# Solution: choosing the pressure that gives HfTi2NbSi4 (Pmmm) its wanted lattice parameter a

For HfTi2NbSi4 (Pmmm), find the pressure at which the lattice parameter a comes to 3.58 Å within 0.01 Å. Each run is a calculation with PBEsol in SIESTA 5.4.2. Runs can be done only at 0, 2.5, 5 and 7.5 GPa.

At 0 GPa, the first run gives 3.63 Å. Known from physics: pressure usually shortens the lattice parameters. With the current value too high, the search moves to 2.5 GPa and obtains 3.62 Å.

The value moved toward the target without reaching it. Going further, to 5 GPa, gives 3.60 Å. A straight line through the last two runs reaches the target at about 7.5 GPa. The nearest available setting is 7.5 GPa, which gives 3.58 Å. Here the result meets the target of 3.58 Å within the tolerance, and the search is finished.